Which pressure yields a minimum direct gap of 1.216 eV (within 0.007 eV) for ZnSiN2 (P3m1)? We answer with SCAN calculations in GPAW. A relaxation with PBEsol provides the crystal structures used here. Runs are possible at 0, 1.5, 3 and 4.5 GPa, and at no other setting.

At 4.5 GPa, the first calculation yields 1.260 eV.

The run at the extreme setting returns a value above the target. This leaves settings on one side only, and the next candidate there is 3 GPa. It yields 1.218 eV. This matches the target 1.216 eV within the tolerance, so no further run is needed. The search uses two runs.